At which isotropic strain does the pressure of AlN (zinc blende) reach -6.30 GPa, within 1.00 GPa? To answer this I ran calculations with PBEsol in the unnamed code. The calculations can only be carried out at -2.5, -2, -1.5, -1, +0.5, +1, +1.5, +2 and +2.5 %, so the answer is limited to these settings.

I began at -2.5 %, which gave 17.61 GPa. With the result too high, I relied on the fact that compressing the lattice raises the pressure. That points towards -1.5 %, which gave 9.91 GPa. On a straight line through the two latest runs, the target falls at about +0.61 %. The run at +0.5 %, the closest available, gave -2.92 GPa. The last two runs, joined by a straight line, suggest about +1.03 %. At +1 %, the nearest setting available, the result was -5.65 GPa. As this is within the tolerance, no further runs were needed. The search took four runs in total.

The runs described above are listed below in the order in which they were made.

```json
[
  {"strain (%)": -2.5, "pressure (GPa)": 17.61},
  {"strain (%)": -1.5, "pressure (GPa)": 9.91},
  {"strain (%)": 0.5, "pressure (GPa)": -2.92},
  {"strain (%)": 1, "pressure (GPa)": -5.65}
]
```